# A target bulk modulus among crystals that contain silver

Among 11 crystals that contain silver, we look for one with a bulk modulus of 205 GPa ± 4 GPa. Candidates are calculated one by one with PBE in VASP 6.6.1. From earlier calculations, the candidates have the following formation energies:

<table>
<tr><th>candidate</th><th>structure</th><th>formation energy (eV/atom)</th></tr>
<tr><td>Ag3Sn</td><td>Cu3Au type</td><td>-0.0036</td></tr>
<tr><td>AgIrRu2</td><td>Pmmm</td><td>0.3637</td></tr>
<tr><td>Ag4SeS</td><td>Amm2</td><td>-0.0659</td></tr>
<tr><td>Rb3K3Ag2O2</td><td>P-4m2</td><td>-0.5668</td></tr>
<tr><td>KAgSiF6</td><td>F-43m</td><td>-2.6472</td></tr>
<tr><td>AlGaAg2Te4</td><td>I-4</td><td>-0.3235</td></tr>
<tr><td>NaAg3I4</td><td>P-43m</td><td>-0.6050</td></tr>
<tr><td>AlCoAg</td><td>P3m1</td><td>0.0605</td></tr>
<tr><td>Li2AgAs</td><td>Cmcm</td><td>-0.4769</td></tr>
<tr><td>LaAg</td><td>CsCl type</td><td>-0.2681</td></tr>
<tr><td>LiAgO</td><td>P4/mmm</td><td>-0.9298</td></tr>
</table>

Since earlier results for crystals that contain silver mostly pair a higher formation energy with a higher bulk modulus, the search is guided by the formation energy.

The first candidate is NaAg3I4. Its bulk modulus comes out as 21 GPa. The result is below the target. A higher formation energy is needed, so AgIrRu2 (0.3637 eV/atom) comes next and gives 205 GPa. This is the crystal sought, and the search stops here after two runs.